Searching crystals that contain hafnium for a given density of states near the Fermi level

The density of states near the Fermi level is to be 0.32 states/eV per atom, within 0.01 states/eV per atom, for one of 10 crystals that contain hafnium. Candidates are calculated singly with PW91, using SIESTA 5.4.2.

The table gives the known mean atomic mass of each candidate.

```
candidate  structure  mean atomic mass (u)
HfTi2NbN4       P2/m                    53
HfTiN         Pmn2_1                    80
Hf2TiCN2        Imm2                    74
HfRuN           P3m1                    98
HfN        rock salt                    96
HfSi            Cmmm                   103
Hf2TiC2N       P-3m1                    74
HfTa2C3         Immm                    96
Ba2HfReO6     P4/mmm                    74
HfTiSi4         Amm2                    56
```

We are guided by earlier results for crystals that contain hafnium: where the mean atomic mass is higher, the density of states near the Fermi level is mostly higher as well.

1. The first candidate is HfTiSi4. Its density of states near the Fermi level comes out at 0.24 states/eV per atom.
2. The result is too low, so a crystal with a higher mean atomic mass comes next: Hf2TiCN2, with a mean atomic mass of 74 u. It gives 0.32 states/eV per atom.

The result agrees with the target of 0.32 states/eV per atom within the tolerance, so this is the crystal sought.